### A crystal with a chosen mean nearest-neighbour distance among crystals that contain boron

This entry follows a search among 11 crystals that contain boron for a mean nearest-neighbour distance of 1.929 Å, to within 0.010 Å. Each candidate was calculated in turn with LDA in CP2K 2026.2.

The mean atomic mass of every candidate is already known and is listed below.

| candidate | structure | mean atomic mass (u) |
|---|---|---|
| ScAlBN3 | P3m1 | 20.8 |
| AlIn2B3N6 | P3m1 | 31.1 |
| VSnBC | R3m | 48.1 |
| B4P3N | P-43m | 18.8 |
| BN | wurtzite | 12.4 |
| AlGa2BAs4 | Cm | 59.6 |
| ScBN2 | Pmn2_1 | 20.9 |
| SnB3 | R-3m | 37.8 |
| AlBAsN | R3m | 31.7 |
| InB3As2N2 | Pmm2 | 40.6 |
| BAs | Fmm2 | 42.9 |

Earlier data on crystals that contain boron point the way here. Those with a higher mean atomic mass mostly show a larger mean nearest-neighbour distance. First in line is ScBN2. Its mean nearest-neighbour distance is 1.641 Å. The result lies below the target. We therefore moved to a higher mean atomic mass and tried BAs (42.9 u), which gives 1.925 Å. The search is finished: this is the crystal that was sought, found after two runs.